The strain along [111] under uniaxial stress at which Zr3HfC4 (Pm-3m) reaches a target transverse strain

Using r2SCAN in VASP, we determine the strain along [111] under uniaxial stress at which Zr3HfC4 (Pm-3m) attains a transverse strain of −0.402 %, to within 0.040 %. We compute this quantity only at -2, -1, +1 and +2 %.

At +1 %, the calculation yields −0.200 %. Because a crystal that is stretched in one direction usually shrinks across it and the present value is too high, we choose +2 % as the next setting. It gives −0.387 %. With this value inside the tolerance around the target of −0.402 %, the search concludes.